## Target band gap among crystals of space group Amm2

The question here is which of the 14 crystals of space group Amm2 comes to a band gap of 2.95 eV, to within 0.10 eV. Calculations are done one candidate at a time, with r2SCAN+rVV10 in the unnamed plane-wave code.

Previous calculations supply the formation energy of each candidate, shown in the table that follows.

```
candidate   formation energy (eV/atom)
Zr2TiPb3O9                       −2.70
Ba2ZrGeO6                        −3.06
Ba2NbBiO6                        −2.66
GaCu2Ag4Sn                        0.07
Ca2NbBiO6                        −2.58
InB5P6                            0.21
ScNbGe2F6                        −2.39
Al3CoNiCu                        −0.29
Sr2NbBiO6                        −2.57
Sr2ZrGeO6                        −3.06
TaPb2BiO6                        −1.86
InBPN                             0.55
B2PN                             −0.28
Al3NiCuRh                        −0.51
```

For crystals of space group Amm2, earlier results link a higher formation energy to a smaller band gap in most cases, so candidates were chosen with this in mind. First candidate: GaCu2Ag4Sn, 0.00 eV. To bring the value up, a candidate with a lower formation energy is needed. Ba2NbBiO6, whose formation energy is −2.66 eV/atom, gives 0.43 eV. As the result falls short of the target, the next candidate has a lower formation energy. Ba2ZrGeO6 (−3.06 eV/atom) yields 2.94 eV. The result lies within the tolerance, which makes this the crystal being looked for.